**Biaxial strain in the (110) plane needed to reach a target volume per atom in Si3N4 (Fd-3m)**

Using PBEsol in VASP 6.6.1, we determine at which biaxial strain in the (110) plane the volume per atom of Si3N4 (Fd-3m) comes to 8.48 Å³, within 0.02 Å³. Calculations are available only at the following settings: -1.6, -0.8, 0, +0.8 and +1.6 %.

We begin at -0.8 %, where the calculation gives 8.19 Å³. The value so far is too low. Since stretching a crystal usually gives it more volume, the next setting to try is 0 %, which gives 8.30 Å³. Drawing a straight line through the last two points gives about +1.31 % for the target. The nearest setting we can use is +1.6 %. It gives 8.53 Å³. The target lies between the results at 0 % and +1.6 %, so the next run is at +0.8 %, between the two. It gives 8.41 Å³. The target of 8.48 Å³ lies between the results for +0.8 % and +1.6 %, which are neighbouring settings, but neither result is within the tolerance. The closer of the two is +1.6 %, at 8.53 Å³. A straight line between the two results reaches the target at about +1.27 %.